**Finding the biaxial strain in the (001) plane at which GaIn2AsP2 (Imm2) reaches a target volume per atom**

We sought the biaxial strain in the (001) plane at which the volume per atom of GaIn2AsP2 (Imm2) reaches 25.707 Å³, within 0.030 Å³, using PBE calculations in VASP. Only the settings -0.75, 0, +0.75 and +1.5 % are accessible in the present set of runs.

At 0 %, the initial calculation yields 25.500 Å³.

At this stage the result was too low. It is known that stretching a crystal usually gives it more volume, so +1.5 % was chosen next, giving 25.883 Å³.

At +0.75 %, the setting closest to the linear estimate of +0.81 %, the result is 25.694 Å³.

No further settings were tried, as this value falls within the tolerance. The search thus required three runs.